## Dependence of the density of TiCr3Al2C2 (P3m1) on strain along [11-20] under uniaxial stress

Target: a density of 5.061 g/cm³ for TiCr3Al2C2 (P3m1), to within 0.007 g/cm³. Variable: strain along [11-20] under uniaxial stress. Calculations: PET-OMAD-S, UPET 0.3.1. Calculations are available only at -2.4, -1.2, 0, +1.2 and +2.4 %.

Starting at −1.2 %, the value obtained is 5.157 g/cm³.

The result is too high. The next setting, +1.2 %, was taken on the side indicated by the fact that stretching a crystal usually lowers its density. It gave 5.093 g/cm³.

A straight line through the last two results puts the target near +2.4 %. At +2.4 %, the nearest setting available, the value is 5.062 g/cm³.

This meets the target within the tolerance. No further runs were made.